### How the strain along [100] under uniaxial stress sets the minimum direct gap of Ga4As3P (Amm2)

Using PBE in VASP, we will search for the strain along [100] under uniaxial stress at which the minimum direct gap of Ga4As3P (Amm2) comes to 0.238 eV, allowing a deviation of 0.010 eV. Keep in mind that runs can only be done at the following settings: 0, +1.2, +2.4 and +3.6 %.

Our first try is at 0 %, and it gives 0.437 eV. At this point the search has one direction open: the first run used an end setting and its value was too high. So +1.2 % is next, and it gives 0.366 eV. From the last two runs, a linear estimate puts the target at roughly +3.4 %. We take +3.6 %, the nearest available setting, and obtain 0.242 eV. Here the result matches the target of 0.238 eV within the tolerance, and the search ends.

For reference, here are all the runs from this walkthrough, listed in the order they were carried out.

| strain (%) | minimum direct gap (eV) |
|---|---|
| 0 | 0.437 |
| 1.2 | 0.366 |
| 3.6 | 0.242 |